Which of 11 crystals of the CdI2 type has a minimum direct gap of 3.41 eV, within 0.20 eV? We calculate the minimum direct gap of one candidate at a time with HSE06@PBE in GPAW 26.7.0. Before these calculations, PBE+D3(BJ) relaxes the crystal structures. We already know the mean atomic mass for all candidates. Here are the values.

```json
[
  {"candidate": "MgF2", "mean atomic mass (u)": 21},
  {"candidate": "SnS2", "mean atomic mass (u)": 61},
  {"candidate": "BeCl2", "mean atomic mass (u)": 27},
  {"candidate": "MgBr2", "mean atomic mass (u)": 61},
  {"candidate": "CdCl2", "mean atomic mass (u)": 61},
  {"candidate": "HfS2", "mean atomic mass (u)": 81},
  {"candidate": "PbI2", "mean atomic mass (u)": 154},
  {"candidate": "CdI2", "mean atomic mass (u)": 122},
  {"candidate": "PtO2", "mean atomic mass (u)": 76},
  {"candidate": "MgCl2", "mean atomic mass (u)": 32},
  {"candidate": "MgI2", "mean atomic mass (u)": 93}
]
```

The search draws on a trend in earlier results for crystals of the CdI2 type. Those with a higher mean atomic mass mostly show a smaller minimum direct gap.

We begin with BeCl2, which gives 7.68 eV. Too high. We turn to MgI2, whose mean atomic mass is higher at 93 u, and obtain 4.73 eV. A linear estimate from the last two results points to a mean atomic mass near 123 u. The closest candidate left is CdI2, at 122 u, which yields 3.45 eV. With 3.45 eV, CdI2 hits the target of 3.41 eV. The search takes three runs.